### Ti (P6/mmm): the pressure required for a prescribed lattice parameter c

For Ti (P6/mmm), we searched for the pressure yielding a lattice parameter c of 2.688 Å within 0.010 Å, with each run calculated at the CHGNet 0.3.0 level in the chgnet package. Runs can be carried out only at 0, 3, 6 and 12 GPa, with no intermediate settings.

At 0 GPa, the initial run returns 2.822 Å.
So far the value is too high. It is known that pressure usually shortens the lattice parameters, and the search therefore continues with 6 GPa, for which we obtain 2.689 Å.
This value is within the tolerance, so the search ends after two runs.